Using UPET 0.3.1 with PET-MAD-S 1.6, we search for the pressure at which ScB2 (P6/mmm) reaches a lattice parameter a of 3.118 Å, within 0.002 Å. Calculations are available only at the following settings: 0, 1.5, 3 and 6 GPa.

We start at 0 GPa and obtain 3.133 Å. The value so far is too high. Since pressure usually shortens the lattice parameters, the next setting should lie on the side this indicates, so we try 1.5 GPa. It gives 3.123 Å. The last step went the right way but not far enough, so the next run is at 6 GPa, further on. It gives 3.096 Å. A straight line through the last two runs reaches the target at about 2.3 GPa. The nearest available setting is 3 GPa, which gives 3.114 Å. The search ends without a matching setting. Between 1.5 GPa and 3 GPa, which lie next to each other, the result passes through 3.118 Å, but neither of them comes within the tolerance. Of the two, 3 GPa is closer, with 3.114 Å. Interpolating linearly, the target would be reached at about 2.3 GPa.

To summarize, the table that follows gives each run in turn, in the order in which they were made.

| pressure (GPa) | a (Å) |
|---|---|
| 0 | 3.133 |
| 1.5 | 3.123 |
| 6 | 3.096 |
| 3 | 3.114 |